Among 12 crystals that contain magnesium, the search is for a crystal with a minimum direct gap of 3.6 eV, within 0.1 eV, and the candidates are taken one by one and calculated with PBEsol+D3(BJ) using GPAW 26.7.0.

Previous calculations supply the formation energy of all candidates considered here, which are listed in the following table.

```
candidate   structure  formation energy (eV/atom)
MgCd3TeSe3       P3m1                     -0.5487
MgPbS2           R-3m                     -1.0883
MgHgS2            R3m                     -0.8763
Mg2AlAuTe4      I-42m                     -0.4338
MgCdSe2         P-6m2                     -0.7726
MgHgS2          P-4m2                     -0.8790
BaMg2Sb2        P-3m1                     -0.7740
MgSiN2            R3m                     -0.9914
MgZnF4           Cmmm                     -2.9030
Mg2PI             R3m                     -0.6889
MgSnO2           I4mm                     -1.9165
Li2MgGeO4        C2/m                     -2.2846
```

Among crystals that contain magnesium, a higher formation energy has mostly gone together with a smaller minimum direct gap in earlier results, which provides a guide for the search.

Starting with BaMg2Sb2, the calculation gives a minimum direct gap of 1.5 eV. With the value too low, the next choice is Li2MgGeO4, which has a lower formation energy of -2.2846 eV/atom and gives 3.6 eV. The search therefore ends with this crystal, which matches the target of 3.6 eV after two runs.